The task is to set the biaxial strain in the (110) plane so that the volume per atom of SrTiO3 (I4/mcm) is 11.778 Å³, give or take 0.020 Å³. We use PBEsol calculations in Quantum ESPRESSO. Only the following settings are possible for the runs: -0.75, 0, +0.75 and +1.5 %.

The first run is at -0.75 %. It gives 11.650 Å³.

It is known that stretching a crystal usually gives it more volume. The current value is too low, so the next setting was 0 %. This run gave 11.771 Å³. This is within the tolerance of the target, so the search ends.